Selecting one of the crystals that contain nitrogen by its minimum direct gap

The question is which of 11 crystals that contain nitrogen has a minimum direct gap of 1.47 eV, within 0.10 eV. The minimum direct gap was calculated for one candidate at a time, with GLLB-SC in GPAW 26.7.0. These values refer to structures relaxed beforehand with PBEsol.

For guidance, the table gives the known mean atomic mass of every candidate.

```
candidate	mean atomic mass (u)
CdGeN2 (R-3m)	53.3
Al7GaN8 (Pm)	23.2
TiSi4GeN8 (F-43m)	24.6
Ca2NF (P-3m1)	28.3
Ba2BrN (R-3m)	92.1
YSc2In2N5 (Immm)	47.8
ScAlN2 (P4/mmm)	25.0
HfSiGe4N8 (C2/m)	43.5
Sn3N4 (P6_3/m)	58.9
YSc2AlN4 (Cm)	32.7
Sn2CN4 (Aea2)	43.6
```

Earlier results for crystals that contain nitrogen show that those with a higher mean atomic mass mostly have a smaller minimum direct gap, and this is used to guide the choice of candidates. For the first candidate, Sn2CN4, the minimum direct gap comes out as 3.49 eV. The value is too high. Moving to a higher mean atomic mass, the next candidate was Sn3N4, with 58.9 u, and it gave 1.23 eV. Draw a straight line through the last two points. It reaches the target at a mean atomic mass of roughly 57.3 u. CdGeN2, at 53.3 u, is the closest match left. It gives 1.41 eV. That matches the target of 1.47 eV, so this crystal is the one looked for.